We want the biaxial strain in the (100) plane at which ZnCdSeS (Pmm2) has a band gap of 1.76 eV, with a tolerance of 0.01 eV. Each run is an HSE06@PBE calculation in GPAW. All structures had first been relaxed with PBEsol. The properties were then calculated with another method. For this question, the set of allowed settings is fixed: 0, +0.75, +1.5 and +2.25 %.

Run 1 is at 0 % and gives 1.94 eV. The result of the first run, made at the edge of the range of settings, was above the target. This leaves settings on one side only. Of these, +1.5 % is run next, with the result 1.76 eV. This result is within the tolerance, and the search ends after two runs.